Candidates are 11 gallium-doped crystals that contain sulfur. Want substitution energy at 0.68 eV, within 0.04 eV. PBE in VASP, one at a time.

The table lists the change in volume per atom for each candidate. These values come from earlier calculations.

```
candidate  crystal structure                      defect  change in volume (%)
ZnCr2S4               spinel  Ga-doped, cell of 28 atoms                 -0.38
Cd3SeS2                 P3m1  Ga-doped, cell of 36 atoms                 -0.20
ZnAlInS4                 R3m  Ga-doped, cell of 28 atoms                 -1.59
ZnHgTeS                 Pmm2  Ga-doped, cell of 32 atoms                  1.16
ZnCdSeS                  R3m  Ga-doped, cell of 28 atoms                  1.57
Ni3SnPbS2               R-3m  Ga-doped, cell of 28 atoms                 -2.69
Cu2ZnSnS4                I-4  Ga-doped, cell of 32 atoms                 -1.72
ZnCd2SeS2               P3m1  Ga-doped, cell of 24 atoms                  1.67
NbSnS2              P6_3/mmc  Ga-doped, cell of 32 atoms                 -0.51
ZnHgS2                  P3m1  Ga-doped, cell of 36 atoms                  1.33
GeSn2Te2S               P3m1  Ga-doped, cell of 24 atoms                 -0.98
```

Among gallium-doped crystals that contain sulfur, earlier results link a larger change in volume per atom to a higher substitution energy in most cases. The choice follows this.

Started with Ga-doped ZnCd2SeS2. Got 0.85 eV. The value is too high. With a smaller change in volume per atom of 1.16 %, Ga-doped ZnHgTeS is next and gives 0.67 eV. This is the crystal we were looking for. The search ends.